Band gap screening of crystals that contain aluminium

Among 14 crystals that contain aluminium, we look for one whose band gap equals 2.748 eV within 0.200 eV. Quantum ESPRESSO 7.5 calculates the band gap at the RPBE level for one candidate at a time. Before these runs, PBE relaxes each crystal structure. Each candidate's mean atomic mass is already known and appears below.

| candidate | structure | mean atomic mass (u) |
|---|---|---|
| Al4Ni3 | C2/m | 40.6 |
| AlGaAg2O4 | P-3m1 | 47.1 |
| Al3In5O12 | P1 | 42.4 |
| TiTaAl9Mo | Fmm2 | 47.3 |
| AlIn3N4 | P3m1 | 53.4 |
| YAlBi2O6 | P4/mmm | 63.0 |
| Y5Al3O12 | P-1 | 35.9 |
| AlIn2As3 | I-4m2 | 80.2 |
| Al13CdCo2 | Amm2 | 36.3 |
| YScAlN3 | Pmmm | 33.8 |
| AlInO3 | R32 | 38.0 |
| LaAl3Au | I4mm | 83.4 |
| TaAlO4 | I-4m2 | 45.3 |
| Al2O3 | R-3c | 20.4 |

Within crystals that contain aluminium, a higher mean atomic mass mostly means a smaller band gap, as earlier results show. This trend steers the selection.

1. The search begins with Al13CdCo2. Its band gap comes out at 0.000 eV.
2. To raise the value, we pick a crystal with a lower mean atomic mass, YScAlN3 at 33.8 u. It gives 0.630 eV.
3. That is too low, so the next candidate has a lower mean atomic mass: Al2O3, at 20.4 u. It gives 5.996 eV.

The search ends without a match. The results so far and the search rule put the wanted crystal at a mean atomic mass between 20.4 u and 33.8 u, but no untried candidate falls in that range. The closest result belongs to YScAlN3, at 0.630 eV.